## Searching crystals of space group C222 for a target band gap

Using VASP at the revTPSS level, I search 10 crystals of space group C222 for a band gap of 0.908 eV, with a tolerance of 0.100 eV, calculating one candidate at a time. The geometries come from an earlier relaxation with PBEsol, not from the method used for the properties. The mean atomic mass is already known for every candidate and is listed below.

| candidate | mean atomic mass (u) |
|---|---|
| Y3AlGa4N8 | 42.8 |
| TaNb3O8 | 49.0 |
| HfTi2GeO8 | 39.6 |
| Y3AlGa3InN8 | 45.6 |
| HfTi2SiO8 | 35.9 |
| Si2GeO6 | 25.0 |
| W2MoSi6 | 70.2 |
| Y3AlIn4N8 | 54.1 |
| Y3AlGa2In2N8 | 48.4 |
| Y3AlGaIn3N8 | 51.2 |

In earlier results for crystals of space group C222, candidates with a higher mean atomic mass mostly showed a smaller band gap. I choose the next candidate accordingly.

1. I start with Si2GeO6, whose band gap comes out as 4.911 eV.
2. Since the value is too high, the next candidate should have a higher mean atomic mass. I take Y3AlIn4N8 (54.1 u), which yields 0.905 eV.

I therefore take this crystal as the one I was looking for, since its result meets the target within the tolerance. In total I made two runs.